This entry records a search for the biaxial strain in the (10-10) plane at which ZnS (P6_3mc) has a volume per atom of 19.297 Å³, to within 0.020 Å³. All runs use SevenNet-l3i5+D3(BJ) in SevenNet 0.13.0. The accessible settings are limited to -1.5, -1, -0.5 and 0 %, and the answer is therefore confined to these values.

The series began at 0 %, with a result of 19.504 Å³. It is known that stretching a crystal usually gives it more volume. As the present value is too high, the search moved to -0.5 %, which gave 19.399 Å³. According to a linear estimate based on the last two runs, the target lies at about -0.99 %. The nearest possible setting is -1 %, and it gave 19.297 Å³. The result agrees with the target of 19.297 Å³ within the tolerance, so no further runs are needed. The search took three runs.

The runs described above are listed below in the order in which they were carried out.

```
strain (%)  volume per atom (Å³)
0                         19.504
-0.5                      19.399
-1                        19.297
```